**Determination of the strain along [001] under uniaxial stress at which Cd6TeSe3S2 (Pm) attains a target band gap**

The strain along [001] under uniaxial stress at which the band gap of Cd6TeSe3S2 (Pm) reaches 0.75 eV, within 0.01 eV, was sought by calculations at the r2SCAN level with VASP 6.6.1. Only the settings -1.6, -0.8, 0, +0.8 and +1.6 % can be used for the runs.

Initially, 0 % was used, and 0.81 eV was obtained. With the value above the target and only one run available, a second point was required. At -1.6 %, 0.86 eV was obtained.

Drawing a straight line through the last two points yields about +1.92 % for the target. The next run was therefore performed at +1.6 %, giving 0.75 eV. The tolerance is met, and the search is concluded with three runs in total.